Screening crystals of two elements by their maximum zone-centre phonon frequency without LO shift

Here 12 crystals of two elements are checked one at a time for a maximum zone-centre phonon frequency without LO shift of 114 cm⁻¹, to within 20 cm⁻¹, using MACE-MPA-0 in MACE. We have the volume per atom for all candidates from earlier calculations. They are listed here.

<table>
<tr><th>candidate</th><th>structure</th><th>volume per atom (Å³)</th></tr>
<tr><td>MgS</td><td>wurtzite</td><td>23.2</td></tr>
<tr><td>TcW3</td><td>Pm-3n</td><td>15.4</td></tr>
<tr><td>InPd5</td><td>P-62m</td><td>16.2</td></tr>
<tr><td>ZnO</td><td>wurtzite</td><td>12.4</td></tr>
<tr><td>PtP2</td><td>C2/c</td><td>17.0</td></tr>
<tr><td>Zn2Ge</td><td>antifluorite</td><td>18.3</td></tr>
<tr><td>MnB2</td><td>P6/mmm</td><td>7.1</td></tr>
<tr><td>PtSn2</td><td>fluorite</td><td>23.5</td></tr>
<tr><td>GdCd</td><td>CsCl type</td><td>27.1</td></tr>
<tr><td>AgSi3</td><td>P6_3/mmc</td><td>16.3</td></tr>
<tr><td>TaMo</td><td>CsCl type</td><td>16.9</td></tr>
<tr><td>Al2O3</td><td>P-3m1</td><td>10.1</td></tr>
</table>

Among crystals of two elements, a larger volume per atom has mostly gone with a lower maximum zone-centre phonon frequency without LO shift in earlier results. That guides the choice here.

Candidate one is Al2O3, which gives 696 cm⁻¹. The result is too high. We move to PtSn2, whose volume per atom is larger at 23.5 Å³, and get 124 cm⁻¹. That fits the target of 114 cm⁻¹. The crystal is found after two runs.